### Which of the crystals that contain indium has the desired shear modulus?

Here, 10 crystals that contain indium are candidates for a shear modulus of 23 GPa, with a tolerance of 1 GPa. Their shear moduli are calculated singly with SevenNet-0, run in SevenNet 0.13.0, until one fits.

For each candidate, the mean nearest-neighbour distance is already known from previous calculations:

```
candidate       structure  mean nearest-neighbour distance (Å)
GaIn2As2P           I-4m2                                 2.55
AlIn3BP5               Cm                                 2.28
GaIn4Sb3As2         I-4m2                                 2.73
GaIn4Bi3As2         I-4m2                                 2.78
GaInCu2O4            Imm2                                 1.92
Sc2Al3InCd3O12         Cm                                 2.00
AlGaInSb3              P1                                 2.73
InNi2CuBi            P3m1                                 2.56
AlGaInP3               Cm                                 2.41
LiInO                C2/m                                 2.03
```

For crystals that contain indium, earlier work suggests a general tendency: where the mean nearest-neighbour distance is larger, the shear modulus is mostly lower. The search makes use of this.

The first candidate is Sc2Al3InCd3O12, whose shear modulus comes out as 37 GPa. The result exceeds the target, and the search turns to a larger mean nearest-neighbour distance. The choice is AlGaInP3, at 2.41 Å, which yields 31 GPa. The last result lies above the target, which points to a crystal with a larger mean nearest-neighbour distance. GaIn4Sb3As2, at 2.73 Å, produces 14 GPa. The target should lie near a mean nearest-neighbour distance of 2.56 Å, by a straight line through the last two results. InNi2CuBi has 2.56 Å, the nearest value left. The calculation gives 16 GPa. Since the value is too low, the next candidate should have a smaller mean nearest-neighbour distance. GaIn2As2P, with 2.55 Å, gives 23 GPa. The result identifies this crystal as the one sought, which concludes the search.